Worked example: a target elastic constant C44 among crystals of space group P4/mmm

Among 12 crystals of space group P4/mmm, we seek an elastic constant C44 of 150.0 GPa, within 7.0 GPa. Each trial is one PET-OMat-S+D3(BJ) calculation in UPET 0.3.1. Start from volume per atom, known for each candidate from earlier calculations.

| candidate | volume per atom (Å³) |
|---|---|
| YSc5N6 | 11.80 |
| BaCaZr2O6 | 14.41 |
| CsNaPb2Cl6 | 37.01 |
| ScInN2 | 12.02 |
| CsRbSn2I6 | 47.39 |
| ScAl2InN4 | 10.35 |
| CsRbCa2I6 | 45.36 |
| YAlN2 | 11.93 |
| Al2GaInN4 | 9.87 |
| K2NiCl4 | 27.80 |
| Sc2AlInN4 | 11.02 |
| YScN2 | 12.90 |

Earlier results for crystals of space group P4/mmm show that a larger volume per atom mostly goes with a lower elastic constant C44. This guides the choice. The search begins with CsRbCa2I6, giving 6.0 GPa. The result is below the target, so we move to a smaller volume per atom and take YScN2, at 12.90 Å³. Result: 137.2 GPa. To bring the value up, we choose a smaller volume per atom. ScAl2InN4 has 10.35 Å³ and gives 171.1 GPa. By a straight line through the last two points, the target needs a volume per atom near 11.94 Å³. YAlN2, with 11.93 Å³, is closest among the rest and yields 146.7 GPa. This is the crystal sought, found after four runs.